## Choice of strain along [110] under uniaxial stress for a target volume per atom in NbRu (P4/mmm)

The task in this entry is to find the strain along [110] under uniaxial stress at which the volume per atom of NbRu (P4/mmm) comes to 15.48 Å³, with a tolerance of 0.01 Å³. I use PBEsol in GPAW. I can only run calculations at the following settings: -2.4, -1.2, 0, +1.2 and +2.4 %.

A first calculation at 0 % yields 15.43 Å³. So far the result is too low. It is known that stretching a crystal usually gives it more volume. This points me to +2.4 %, and that run gives 15.52 Å³.

The linear estimate through the last two points is +1.3 %. Taking the nearest available setting, +1.2 %, I obtain 15.47 Å³. The result falls inside the tolerance, and I stop the search at this point.